Among 12 crystals that contain tin, we are looking for one whose minimum direct gap is 2.11 eV, to within 0.08 eV. Each candidate is calculated in turn with PBE in VASP.

From earlier calculations, we already know the volume per atom of each candidate. The table below lists these values.

\begin{tabular}{lrr}
\hline
candidate & structure & volume per atom (Å³) \\
\hline
SiSn3O8 & C2/m & 11.341 \\
GeSnSb4S8 & Cm & 26.343 \\
HfSnPb2S6 & Pmm2 & 27.476 \\
HfSn3O8 & Pmm2 & 11.786 \\
Cs2SnPbICl5 & Pmmm & 39.603 \\
Sn4PbTe4S & R3m & 31.877 \\
SrZrSnPbO6 & Pm & 14.476 \\
GeSnTe2 & R-3m & 29.931 \\
NaSnIBr2 & P4/mmm & 42.188 \\
SnH5CI3N2 & Amm2 & 22.309 \\
BaAl2SnO6 & R32 & 11.483 \\
TiPtSn & half-Heusler & 20.142 \\
\hline
\end{tabular}

Earlier results show that, for crystals that contain tin, the minimum direct gap is mostly smaller where the volume per atom is larger. This is the rule we use to pick candidates.

The first candidate is NaSnIBr2, and its minimum direct gap comes out at 0.22 eV. That is too low, so next we take a crystal with a smaller volume per atom: SrZrSnPbO6, whose volume per atom is 14.476 Å³. It gives 2.73 eV. A straight line through the last two results puts the target at a volume per atom of about 21.321 Å³. Of the candidates left, SnH5CI3N2 comes nearest (22.309 Å³), and it gives 0.88 eV. Joining the last two results with a straight line points to a volume per atom of about 17.101 Å³. Among the remaining crystals, TiPtSn is closest with 20.142 Å³. It yields 1.44 eV. Here the search stops. If we follow the rule that guided it and take the results so far into account, the wanted crystal should have a volume per atom no lower than 14.476 Å³ and no higher than 20.142 Å³. No untried candidate lies in that interval. Our closest result was for SrZrSnPbO6, which gave 2.73 eV.